Finding the share of Si replaced by Ge at which Si (diamond) reaches a wanted Poisson's ratio

We look for the share of Si replaced by Ge at which Si (diamond) has a Poisson's ratio of 0.217 (to within 0.001), using PBEsol in GPAW 26.7.0. Runs can be performed at 0, 25, 50 and 75 %, but not at any intermediate setting.

Starting at 0 %, we obtain 0.232. The first run used an end setting of the range and gave a value that is too high, so only settings on one side remain. We therefore continue with 50 %, which gives 0.220.

The trend is right but the step was too short, so we run at 75 % and get 0.218. That result meets the target of 0.217 within the tolerance, and we stop after three runs.